Problem: at which biaxial strain in the (001) plane does the volume per atom of SiGeSn2O8 (P2/m) reach 10.83 Å³, within 0.02 Å³? We answer this with calculations using MACE-MPA-0 in MACE 0.3.16. The allowed settings are 0, +1.5, +3 and +4.5 %, and no others.

A first calculation at 0 % yields 10.67 Å³. We have a value that is too low. It is known that stretching a crystal usually gives it more volume. That points the search toward +3 %. With +3 % we obtain 10.96 Å³. A straight line through the last two runs reaches the target at about +1.7 %. The nearest available setting is +1.5 %. It gives 10.82 Å³. The result agrees with the target 10.83 Å³ within the tolerance. We stop after three runs.